## Strain along [001] under uniaxial stress and the volume per atom of HfTiO4 (P2_1)

In this example, runs with PBEsol in Quantum ESPRESSO 7.5 are made at different settings of strain along [001] under uniaxial stress until the volume per atom of HfTiO4 (P2_1) lies within 0.01 Å³ of 10.64 Å³. Runs can be carried out at 0, +1, +2 and +3 %, and at no other setting.

Starting at 0 %, the calculation gives 10.46 Å³. The current value is too low, and stretching a crystal usually gives it more volume. Accordingly, +1 % is chosen next. It gives 10.53 Å³. The last two results, joined by a straight line, meet the target at about +2.6 %. At +3 %, the available setting closest to this, the result is 10.65 Å³. The result lies within the tolerance of the target value, and the search stops after three runs.